Finding the share of Se replaced by S that gives MgSe (zinc blende) a target lattice parameter a

For MgSe (zinc blende), the share of Se replaced by S is sought at which the lattice parameter a comes to 5.79 Å (within 0.01 Å). Calculations with PBEsol in GPAW 26.7.0 were used for this. Apart from 0, 25, 50 and 100 %, no settings are accessible to the runs.

The initial run was done at 25 % and yields 5.86 Å. This is too high, and from one run the direction to go is not known, so a second run is made at 0 %. It gives 5.94 Å. A straight line through the last two runs reaches the target at about 47 %. The nearest available setting is 50 %, which gives 5.79 Å. That lies within the tolerance, and no further runs were needed.